How to pick, from crystals of four elements, a crystal with a chosen mean nearest-neighbour distance

We want to find, among 16 crystals of four elements, a crystal with a mean nearest-neighbour distance of 1.98 Å, allowing 0.02 Å either way. The mean nearest-neighbour distance is calculated for one candidate after another with PBEsol in VASP.

Here is the mean atomic mass of each candidate, known before the search begins.

| candidate | structure | mean atomic mass (u) |
|---|---|---|
| ZrTi2TaSi8 | Pmm2 | 49 |
| MgAl4CoO8 | F-43m | 23 |
| LaYAu2O4 | P-3m1 | 86 |
| Ba2NiWO6 | Fm-3m | 61 |
| Mg2ScAl3O8 | R-3m | 22 |
| AlGa2In2N5 | Imm2 | 47 |
| Sc2Al2InN5 | Immm | 33 |
| GaIn2BiP2 | P3m1 | 95 |
| Zn2AlPN4 | I-4 | 31 |
| YScB2S6 | R-3 | 35 |
| TaNbAsP | Imm2 | 95 |
| InBAsP | Pm | 58 |
| V2GeSnH2 | Pmm2 | 49 |
| ScNb2AlO8 | C222 | 32 |
| CaLa2MnO6 | R-3 | 47 |
| GaIn5As5N | P3m1 | 86 |

For crystals of four elements, earlier results suggest that a higher mean atomic mass usually goes with a larger mean nearest-neighbour distance. This helps us decide which candidate to try.

The first candidate is Zn2AlPN4, and its mean nearest-neighbour distance comes out as 1.78 Å. To bring the value up toward the target, we try ZrTi2TaSi8, with a higher mean atomic mass of 49 u. The result is 2.52 Å. From a linear estimate through the last two points, the target lay near a mean atomic mass of 36 u. The nearest candidate left was YScB2S6, with 35 u. Its result was 1.98 Å. This lies within the tolerance, so the search ends with this crystal.